## C (diamond): adjusting pressure to reach a chosen isotopically pure lattice thermal conductivity at 300 K

The question here is which pressure gives C (diamond) an isotopically pure lattice thermal conductivity at 300 K of 3686.5 W/(m K), within 30.0 W/(m K). We calculate the isotopically pure lattice thermal conductivity at 300 K with PBEsol, using VASP. We can only run the calculations at 0, 5, 10, 15 and 20 GPa.

At 20 GPa, our first run yields 3825.8 W/(m K). I start at one end of the range, and the result is too high. This leaves settings on one side only. With 10 GPa, the value becomes 3532.1 W/(m K). From a linear estimate based on the last two runs, we expect the target near 15.3 GPa. We run at 15 GPa, the closest available setting, and obtain 3677.7 W/(m K). With 3677.7 W/(m K) at 15 GPa, the search reaches its target. It needs three runs.